We look for the pressure at which CoNi2RuSi8 (P2/m) has a volume per atom of 13.1 Å³ (to within 0.1 Å³), using PBE in CP2K. Runs can be performed at 0, 2.5, 5 and 7.5 GPa, but not at any intermediate setting.

Starting at 2.5 GPa, we obtain 13.5 Å³. So far the value is too high. We know that pressure lowers the volume per atom, so the search continues with 7.5 GPa and obtains 13.1 Å³. This is within the tolerance, so the search ends here after two runs.